This entry records a search among 16 crystals of two elements for one with a volume per atom of 14.53 Å³, to within 0.80 Å³. Candidates are calculated one after another using RPBE in SIESTA 5.4.2. The candidates and their known values of the mean atomic mass are listed below.

\begin{tabular}{lr}
\hline
candidate & mean atomic mass (u) \\
\hline
Si2Pb (P3m1) & 88 \\
TiO2 (I4\_1/amd) & 27 \\
Sr3In (Fm-3m) & 94 \\
SiC (P6\_3mc) & 20 \\
Si2Sn (P3m1) & 58 \\
GeO2 (rutile) & 35 \\
TiAl2 (P-3m1) & 34 \\
AgRu (WC type) & 104 \\
FePt (CsCl type) & 125 \\
BaAl4 (I4/mmm) & 49 \\
Y2O3 (R-3c) & 45 \\
Si2C (P3m1) & 23 \\
ScCd (CsCl type) & 79 \\
GeSn (Pmma) & 96 \\
ZnO (P4\_2/mnm) & 41 \\
NbN (rock salt) & 53 \\
\hline
\end{tabular}

The choice is guided by a trend seen in earlier results for crystals of two elements: where the mean atomic mass is higher, the volume per atom is mostly larger as well.

The first calculation, for Si2Pb, yielded 28.09 Å³. The value lies above the target. The next calculation was for GeO2, which has a lower mean atomic mass (35 u), and the result was 10.25 Å³. A linear estimate from the last two results placed the target at a mean atomic mass of about 48 u. The nearest candidate left was BaAl4 (49 u), which gave 24.02 Å³. Drawing a straight line through the previous two results pointed to a mean atomic mass of about 39 u. Among those left, ZnO (41 u) was closest. Its result was 13.44 Å³. The straight line through the two latest results met the target at a mean atomic mass of about 42 u, and Y2O3, at 45 u, was the nearest candidate left. It gave 15.14 Å³. This identifies the crystal in question, and no further candidates were examined.